Using PBE in CP2K, we look for the strain along [110] under uniaxial stress that brings the density of SrC2 (I4/mmm) to 3.183 g/cm³, allowing a tolerance of 0.005 g/cm³. Calculations are available only at the following settings: -2, -1, 0, +1 and +2 %.

Starting at +1 %, the result is 3.157 g/cm³. The current value is too low, and the physics offers a clear guide here: stretching a crystal usually lowers its density. Following this, the search turns to -1 %, where the value is 3.203 g/cm³. Fitting a straight line to the last two results gives an estimate of about -0.1 %. The nearest available choice is 0 %, where the calculation returns 3.180 g/cm³. The value falls within the tolerance, and the search stops here, having used three runs.